Finding the strain along [010] under uniaxial stress that gives Zr6HfTiN8 (P2/m) the wanted density

For Zr6HfTiN8 (P2/m), the task is to tune the strain along [010] under uniaxial stress until the density is 7.635 g/cm³ to within 0.009 g/cm³. The calculations were done with SevenNet-l3i5 in SevenNet. We can only run at -3, -1.5, 0, +1.5 and +3 %, which means the closest match among those is the best we can report.

Starting at +1.5 %, the result is 7.680 g/cm³. The value so far is too high. Since stretching a crystal usually lowers its density, the next setting to try is +3 %, which gave 7.635 g/cm³. That sits within the tolerance of the target, so no further runs are needed. Total: two runs.